This search looked for the strain along [0001] under uniaxial stress that brought the minimum direct gap of MgZnO2 (R-3m) to 2.59 eV, within 0.01 eV, using PBE calculations in Quantum ESPRESSO 7.5. The settings open to the runs were limited to -1.2, 0, +1.2 and +2.4 %.

The search began at 0 %, which gave 2.76 eV. The value exceeded the target, and one run alone gave no direction. A run at +1.2 % followed and gave 2.67 eV. From the last two runs, a linear estimate placed the target near +2.3 %. The closest setting that could be used was +2.4 %, where the value was 2.59 eV. That value was close enough to 2.59 eV, and the search stopped there, having taken three runs.